We want to know the strain along [0001] under uniaxial stress for which the mean nearest-neighbour distance of WMo3N4 (P-3m1) comes to 2.1415 Å within 0.0007 Å. Calculations with PBEsol, carried out in VASP 6.6.1, will tell us. You are limited to the settings -2.25, -1.5, -0.75 and 0 %, and no runs can be made at values in between.

At 0 %, where we start, the calculation gives 2.1507 Å.

Since the value is too high and stretching a crystal usually moves its atoms apart, there is no need to test settings on the other side. The next run, at -0.75 %, produces 2.1466 Å.

Fitting a straight line through the last two runs, we expect the target at about -1.68 %, so the next run is at -1.5 %, the nearest possible setting. It gives 2.1428 Å.

The result improved but did not reach the target, so we continue to -2.25 %, where the calculation gives 2.1392 Å.

No available setting meets the target of 2.1415 Å. It lies between the results for the neighbouring settings -2.25 % and -1.5 %, yet both miss it by more than the tolerance allows. Of these, -1.5 % comes closest with 2.1428 Å, while linear interpolation between them places the target at roughly -1.77 %.